Band gap of Ga5As4P (R3m) as a function of biaxial strain in the (0001) plane

At which biaxial strain in the (0001) plane does the band gap of Ga5As4P (R3m) reach 0.46 eV, within 0.01 eV? We answer this with LDA calculations in SIESTA. The calculations use structures previously relaxed with r2SCAN. The accessible settings are restricted to 0, +0.5, +1 and +1.5 %.

We begin at +1.5 % and obtain 0.29 eV. An end setting was tried first, and its result fell below the target. Settings on one side are left, so +1 % is run next, yielding 0.37 eV.

Linear estimation puts the target at about +0.44 %. The nearest setting available is +0.5 %, giving 0.46 eV. With this result within tolerance, the search for 0.46 eV ends.